Which of 13 crystals that contain lead reaches a volume per atom of 16.14 Å³, within 0.70 Å³? To answer this, the volume per atom is computed with PBEsol in VASP 6.6.1 for one candidate at a time.

For all candidates the mean atomic mass is known in advance, as the following table shows.

\begin{tabular}{lrr}
\hline
candidate & structure & mean atomic mass (u) \\
\hline
Si4Ge4Sn3Pb & P1 & 80.52 \\
NaYPb2O6 & P4/mmm & 62.23 \\
MgSn2PbTe4 & Imma & 122.42 \\
BaW2PbO8 & I-4 & 70.02 \\
Pb2TeSe & P3m1 & 155.24 \\
Sr2ZrPbO6 & I4/m & 56.97 \\
VPb2BiO6 & Pmm2 & 77.03 \\
Mg2PtPb & P6\_3/mmc & 112.72 \\
Sn2Pb & antifluorite & 148.21 \\
Pb5Se4S & Immm & 138.39 \\
Pb2TeS & Pm & 143.51 \\
CdPbF4 & P4/mmm & 65.93 \\
ZrTiSnPbO6 & R3m & 56.10 \\
\hline
\end{tabular}

Earlier results for crystals that contain lead indicate that a higher mean atomic mass mostly goes with a larger volume per atom, and the workflow uses this to choose among the candidates.

1. Starting the search, NaYPb2O6 is calculated first and gives 14.54 Å³.
2. The result falls short of the target, so the search moves to BaW2PbO8, whose mean atomic mass of 70.02 u is higher. It gives 15.74 Å³.

This crystal is therefore the one the search was looking for, and the search ends after two runs.